Search over share of In replaced by Al for the target longitudinal speed of sound of InN (zinc blende)

For InN (zinc blende), we vary the share of In replaced by Al and calculate the longitudinal speed of sound with r2SCAN in the unnamed plane-wave code until it meets 6.20 km/s, within 0.20 km/s. Our setup supports runs at 25, 50, 75 and 100 % only.

The search begins at 50 %, with a result of 7.20 km/s. The value lies above the target. A single run gives no direction, so we try 100 % next and obtain 10.89 km/s.

A linear estimate from the last two runs puts the target near 36 %. We run at 25 %, the closest available setting, and obtain 6.28 km/s. This lies within the tolerance of the target, so the search ends here.